Target: a mean nearest-neighbour distance of 2.539 Å ± 0.003 Å for PdIrGe (P6_3/mmc). The setting varied is pressure, and each run is a PBEsol calculation in Quantum ESPRESSO. The available settings are limited to 0, 4, 8 and 16 GPa.

The first run, at 0 GPa, gives 2.551 Å. The current value is too high, and pressure usually brings the atoms closer together. The search therefore continued with 8 GPa, which produced 2.524 Å. Drawing a straight line through the last two results puts the target near 3.6 GPa. At 4 GPa, the nearest setting available, the value is 2.537 Å. The value is accepted, being within the tolerance, and the search ends.